At what share of Pt replaced by Pd does the volume per atom of TiPtGe (half-Heusler) come to 17.28 Å³, within 0.02 Å³? To answer this, we carried out PBEsol calculations with the unnamed code. Runs could be performed only at 0, 25, 50, 75 and 100 %.

At 100 %, the first calculation yields 16.98 Å³. Because the first run was made at an extreme setting and its value came out too low, the search can move in one direction only. With 75 %, the result is 17.06 Å³.

The linear estimate based on the last two runs is about 6 %. At 0 %, the nearest setting available, the result is 17.29 Å³. This is within the tolerance of the target, and the search ends here.